# Mean nearest-neighbour distance of Cu2O (Pn-3m) as a function of share of O replaced by Se

This section finds the share of O replaced by Se giving Cu2O (Pn-3m) a mean nearest-neighbour distance of 1.9886 Å, within 0.0300 Å, using MACE-MPA-0+D3(BJ) calculations in MACE 0.3.16. The data set contains runs at 0, 25, 50, 75 and 100 % and at no other settings.

The search starts at 0 %, which gives 1.8390 Å. 25 % is run second. The first run used an extreme setting and gave too low a value, which leaves only settings on one side. The value for 25 % is 1.8775 Å. From the last two points, a straight line predicts the target at about 97 %. Running at 100 %, the nearest available value, gives 2.2306 Å.

A linear estimate based on the last two runs gives 49 %. The closest available setting is 50 %. It yields 1.8946 Å. A straight line through the last two runs reaches the target at about 64 %. The nearest available setting is 75 %, which gives 2.0617 Å. Result: no setting within the tolerance. Neighbouring settings 50 % and 75 % give values on either side of 1.9886 Å. The nearer one is 75 %, at 2.0617 Å. Interpolating linearly, 1.9886 Å would be reached at about 64 %.